AgAu (WC type) and share of Au replaced by Cd: a step-by-step search for a wanted distance to the site's neighbours

Suppose we want the distance to the site's neighbours of AgAu (WC type) to be 2.9237 Å, within 0.0005 Å. At which share of Au replaced by Cd does this happen? We find out through calculations with r2SCAN, run in VASP. Only 0, 5.56, 8.33 and 12.5 % are available as settings for the runs, and any answer must be chosen from among them.

To get started, we calculate at 12.5 % and obtain 2.9253 Å. Since the first run sat at the edge of the available settings and its value was too high, all remaining candidates lie on one side. Of these, 5.56 % comes next, and it gives 2.9203 Å. A linear estimate from the last two runs points to roughly 10.3 %. The nearest setting we can use is 8.33 %, which gives 2.9240 Å. This is close enough to 2.9237 Å to count as a match, so no further runs are needed. In total we made three runs.